**Tuning the in-plane stress of CoNi2Si6 (P-3m1) by biaxial strain in the (0001) plane**

We want the biaxial strain in the (0001) plane at which CoNi2Si6 (P-3m1) has an in-plane stress of -4.743 GPa, to within 0.500 GPa. The runs below use revPBE in SIESTA. For this question, the choice is limited to -1.5, -0.75, +0.75 and +1.5 %, since those are the only settings at which runs are possible.

Run 1 is at +1.5 % and yields 4.495 GPa.

The current value is too high, and more stretching needs more tensile stress. This points to +0.75 % as the next setting. The run gives 2.290 GPa.

From a linear estimate through the last two points, the target should be reached at roughly -1.64 %. Running at the nearest setting, -1.5 %, gives -4.708 GPa.

That result is close enough to the target, and the search ends.